Tuning the density of Na2In2S3 (C2/m) by biaxial strain in the (010) plane

Target: a density of 3.625 g/cm³ for Na2In2S3 (C2/m), within 0.006 g/cm³. Variable: biaxial strain in the (010) plane. Method: PET-MAD-S 1.6 in UPET. Runs can be made only at -0.8, 0, +0.8 and +1.6 %. Settings in between cannot be run.

The search begins at 0 %, with a result of 3.587 g/cm³.

Because stretching a crystal usually lowers its density and the current value is too low, the next setting to try is -0.8 %. This yields 3.629 g/cm³.

The tolerance is met. The search stops here.

By interpolation, the value would be exactly 3.625 g/cm³ at about -0.724 %.